Search for the biaxial strain in the (0001) plane that brings the mean nearest-neighbour distance of GaInP2 (P3m1) to 2.462 Å, within 0.001 Å. The values are calculated with GFN1-xTB in tblite. The set of possible settings is fixed. It consists of -1.5, -0.75, 0, +0.75 and +1.5 %.

The first run is at 0 %. It gives 2.455 Å. Because stretching a crystal usually moves its atoms apart and the current value is too low, the next setting to try is +1.5 %. This yields 2.468 Å. By a linear estimate the target lies near +0.81 %. The nearest setting available is +0.75 %. Result: 2.462 Å. The tolerance is met. The search stops here.